Selection by longitudinal speed of sound within a set of crystals that contain copper

To determine which of 9 crystals that contain copper has a longitudinal speed of sound of 6.6 km/s (tolerance 0.1 km/s), successive PBEsol calculations were performed in VASP, one candidate at a time.

The mean atomic mass, which is already known for every candidate, is listed below.

| candidate | mean atomic mass (u) |
|---|---|
| HfZnCu2 (Heusler) | 92.7 |
| Ba2CuO3 (Immm) | 64.4 |
| Ga2InCuO4 (P-6m2) | 47.7 |
| AlCu3Rh2O6 (C2/m) | 43.3 |
| Cu2AgRh (P4/mmm) | 84.5 |
| AlGa2Cu3O6 (C2/m) | 37.8 |
| CoCu (WC type) | 61.2 |
| ScCuS2 (I-42d) | 43.2 |
| Al3CuRu (I4mm) | 49.1 |

For crystals that contain copper, previous calculations indicate that those with a higher mean atomic mass mostly have a lower longitudinal speed of sound, and the next candidate was chosen on this basis.

The search started with HfZnCu2, yielding 4.4 km/s. Since the value was too low, ScCuS2 was calculated next, its mean atomic mass of 43.2 u being lower. The result was 5.2 km/s. To raise the value, a candidate with a lower mean atomic mass was selected. AlGa2Cu3O6, with 37.8 u, gave 6.7 km/s. As the value lies within the tolerance, this is the crystal sought, found after three runs.